Among 9 crystals of space group R-3m that contain copper, one with a lattice parameter a of 2.536 Å, within 0.004 Å, is sought. Candidates are calculated one at a time with MEAM in LAMMPS.

The candidates and their known mean atomic mass are these:

```
candidate  mean atomic mass (u)
Cu4Pt                     89.85
Ni2Cu3                    61.60
Cu3Pt2                   116.16
Cu                        63.55
NiCu                      61.12
Co2Cu3                    61.70
Co3Cu4                    61.57
CoCu                      61.24
Cu6Pt                     82.34
```

In crystals of space group R-3m that contain copper, as earlier results show, the lattice parameter a mostly rises with the mean atomic mass, being larger where the mean atomic mass is higher, and the choice follows this. The calculation for Cu, taken first, yields 2.553 Å. Since the result lies above the target, the next candidate should have a lower mean atomic mass. The choice is CoCu (61.24 u), giving 2.516 Å. This result is too low, so a crystal with a higher mean atomic mass is taken next: Co2Cu3, with a mean atomic mass of 61.70 u. It gives 2.523 Å. After three runs, the search closes without a match. The guiding rule and the data gathered point to a mean atomic mass between 61.70 u and 63.55 u, but none of the remaining candidates lies there. The nearest value obtained was that of Co2Cu3, at 2.523 Å.